**Screening crystals with the wurtzite structure by width of the top valence band**

Using the unnamed code with r2SCAN, we calculate the width of the top valence band of 10 crystals with the wurtzite structure, one at a time, looking for a value of 2.39 eV within 0.05 eV. From previous calculations we already know the shortest interatomic distance of each candidate. These values are collected in the following table.

| candidate | shortest distance (Å) |
|---|---|
| MgSe | 2.57 |
| CdS | 2.54 |
| InP | 2.56 |
| BeO | 1.64 |
| ZnO | 1.97 |
| CdSe | 2.65 |
| AlN | 1.89 |
| ZnS | 2.33 |
| BP | 1.96 |
| GaN | 1.95 |

For crystals with the wurtzite structure, previous calculations suggest that as the shortest interatomic distance rises, the width of the top valence band tends to fall. We choose the next candidate on that basis.

For ZnO, the first candidate, the calculated width of the top valence band is 1.83 eV. Too low. A smaller shortest interatomic distance should help, so AlN is next, with a shortest interatomic distance of 1.89 Å. It gives 2.41 eV. This crystal meets the requirement, so no further candidates need to be checked.